Which of these 11 crystals that contain nitrogen has a mean nearest-neighbour distance of 2.172 Å, within 0.020 Å? We find out by running optB88-vdW in CP2K on one candidate at a time. We already know the mean atomic mass of every candidate, so we list it here:

```
candidate          mean atomic mass (u)
Si5GeN8 (Pm)                       23.2
ZrGeN2 (R-3m)                      48.0
GaB4N5 (R3m)                       18.3
ZrHf3Ti2N6 (C2/m)                  67.2
HfTiNbN3 (P3m1)                    60.2
Zr3HfCN3 (Amm2)                    63.3
AlAgNF (P3m1)                      42.0
HgSiPN (P3m1)                      68.4
Hf2NbCN2 (Imm2)                    81.7
HfTi2CN2 (I4/mmm)                  52.4
TaWCN (P-6m2)                      97.7
```

Among crystals that contain nitrogen, a higher mean atomic mass mostly goes with a larger mean nearest-neighbour distance, judging by earlier results. That guides our choice here.

We begin with AlAgNF and get 1.965 Å. Since we're below the target, we try Zr3HfCN3, with its higher mean atomic mass of 63.3 u. It gives 2.278 Å. The linear estimate from our last two results points to a mean atomic mass of about 56.1 u. We take HfTi2CN2, nearest at 52.4 u, and get 2.128 Å. We take a linear estimate through the last two results: a mean atomic mass of about 55.6 u. The best match left is HfTiNbN3, at 60.2 u, which gives 2.179 Å. So this is the crystal we are looking for, and we stop after four runs.